Which of 16 crystals of space group P4/mmm has a net spin moment per atom of 1.084 μB, within 0.070 μB? Candidates are calculated one after another with MS2 in VASP 6.6.1. Relaxed structures served as input, obtained beforehand with PBEsol.

Below, the density of states near the Fermi level of each candidate is given as found in earlier calculations.

| candidate | DOS within 0.2 eV of the Fermi level (states/eV per atom) |
|---|---|
| MnFeNi6 | 0.411 |
| Cu2PtRh | 1.003 |
| MnGa2Ir | 0.359 |
| Ba2TaRuO6 | 0.205 |
| Nd2HgSnO6 | 0.524 |
| MnFePd6 | 0.646 |
| FeNiPt2 | 0.631 |
| La2TiGaO6 | 0.272 |
| La2ScFeO6 | 0.288 |
| La2VCuO6 | 0.288 |
| MnGa2Cu | 0.338 |
| MnFeCo6 | 0.771 |
| MnFePt6 | 0.690 |
| MnGa2Fe | 0.597 |
| MnGa2Co | 0.377 |
| Fe5Co4Pd | 0.514 |

The choice is guided by earlier results for crystals of space group P4/mmm: those with a higher density of states near the Fermi level mostly have a larger net spin moment per atom.

1. A first calculation, for La2TiGaO6, yields 0.070 μB.
2. The value is below the target. A candidate with a higher density of states near the Fermi level, MnGa2Fe at 0.597 states/eV per atom, gives 1.115 μB.

Here the crystal that was looked for is found, and no further candidates are needed.